### Which of the crystals that contain barium has the wanted band gap

The task is to find, among 8 crystals that contain barium, one with a band gap of 3.065 eV, give or take 0.100 eV. Each candidate is calculated in turn with evGW0@PBEsol in VASP 6.6.1. The geometries used here were relaxed in advance with r2SCAN.

Each candidate comes with a known mean atomic mass:

<table>
<tr><th>candidate</th><th>structure</th><th>mean atomic mass (u)</th></tr>
<tr><td>Ba2ZrTiO6</td><td>P4/mmm</td><td>50.97</td></tr>
<tr><td>BaGaBO4</td><td>Pnma</td><td>40.27</td></tr>
<tr><td>BaSr2O3</td><td>Cmcm</td><td>60.09</td></tr>
<tr><td>BaWSe4</td><td>I4_1/a</td><td>106.18</td></tr>
<tr><td>BaWS4</td><td>I4_1/a</td><td>74.90</td></tr>
<tr><td>BaWO4</td><td>I4_1/a</td><td>64.19</td></tr>
<tr><td>Ba2HfTiO6</td><td>P4/mmm</td><td>59.70</td></tr>
<tr><td>BaO</td><td>NiAs type</td><td>76.66</td></tr>
</table>

The choice of candidates draws on a trend seen in crystals that contain barium. There, a higher mean atomic mass mostly goes with a smaller band gap.

We start with Ba2HfTiO6. The calculation gives 4.115 eV. The result is too high. The next pick is BaWS4, with a higher mean atomic mass of 74.90 u. It returns 3.018 eV. That makes this crystal the answer. It took two runs to find it.